Among 13 point defects in crystals that contain zinc, I searched for the one whose maximum gap near the Fermi level is 0.6 eV, with a tolerance of 0.1 eV. I calculated the maximum gap near the Fermi level for each candidate in turn using PBE in VASP. Earlier calculations give the distance to the site's neighbours for every candidate. I list them below.

| candidate | crystal structure | defect | mean distance to neighbours (Å) |
|---|---|---|---|
| MgZnSn2O6 | R3 | Sb-doped, cell of 40 atoms | 2.07 |
| ZnCdSn2O6 | R3 | Sb-doped, cell of 40 atoms | 2.05 |
| Zn6TeS5 | P3m1 | Cu-doped, cell of 36 atoms | 2.34 |
| ZnF2 | rutile | Al-doped, cell of 24 atoms | 1.86 |
| ZnCdTe2 | P-4m2 | Hg-doped, cell of 32 atoms | 2.86 |
| ZnCd2S3 | P3m1 | Al-doped, cell of 36 atoms | 2.34 |
| MgZnW2O8 | P2 | Ta-doped, cell of 24 atoms | 2.02 |
| ZnGa2O4 | spinel | 6.25% N | 2.01 |
| Mg3ZnO4 | C2/m | In-doped, cell of 32 atoms | 2.26 |
| ZnAl6SnN8 | Pm | O-doped, cell of 32 atoms | 2.04 |
| ZnP2 | P2_1/c | 6.25% Ag | 2.48 |
| MgZnGe2O6 | R3 | Au-doped, cell of 40 atoms | 2.19 |
| MgZnO2 | P-4m2 | Ag-doped, cell of 32 atoms | 2.22 |

Since earlier results for point defects in crystals that contain zinc show that a larger distance to the site's neighbours mostly means a smaller maximum gap near the Fermi level, I used the distance to the site's neighbours to decide where to look next.

The search started with O-doped ZnAl6SnN8, whose maximum gap near the Fermi level turned out to be 1.0 eV.

To bring the result down, I went to Au-doped MgZnGe2O6, which has a larger distance to the site's neighbours (2.19 Å). Its result was 0.9 eV.

This was too high, so I chose a crystal with a larger distance to the site's neighbours next: In-doped Mg3ZnO4, whose distance to the site's neighbours is 2.26 Å. It gave 2.5 eV.

With In-doped Mg3ZnO4, the search moved away from the target instead of closer, so the distance to the site's neighbours is not all that counts. I still went on with the search. To bring the result down, I went to Hg-doped ZnCdTe2, which has a larger distance to the site's neighbours (2.86 Å). Its result was 0.6 eV.

So this is the crystal I was searching for, and I stopped at this point.